Exercise: which of 12 films with (110) faces has an electron affinity of 3.43 eV, within 0.06 eV? The electron affinity is calculated one candidate at a time with RPBE in GPAW 26.7.0. All structures had been relaxed with PBEsol before these calculations were made.

From earlier calculations, the candidates have the following band gap:

```
candidate      crystal structure                    film  band gap (eV)
Al2SbAs(110)                   –  9 Å, As at the surface            0.9
Li2GeO3(110)              Cmc2_1                  14.3 Å            3.5
InAlN2(110)               P4/mmm                   8.8 Å            0.6
ZnTe(110)            zinc blende                   4.3 Å            2.6
Al2SbP(110)                    –   9 Å, P at the surface            0.8
Mg2Si(110)          antifluorite                   8.9 Å            0.6
ZnCd2Te3(110)             Cmc2_1                   4.4 Å            2.8
BPC2(110)                 P222_1                  14.3 Å            0.4
MgCdSe2(110)               I-42d                  10.6 Å            2.1
GaP(110)             zinc blende                   3.8 Å            2.0
PbS(110)               rock salt                  16.7 Å            0.9
AlSb(110)                      –  9 Å, Sb at the surface            0.7
```

For films with (110) faces, earlier results indicate that the electron affinity is mostly smaller where the band gap is larger. The choice of candidates follows this trend. Start with BPC2(110). The result is 4.52 eV. The result exceeds the target. We therefore choose GaP(110), whose band gap is larger (2.0 eV), and obtain 3.45 eV. This crystal is the one sought, and the search ends.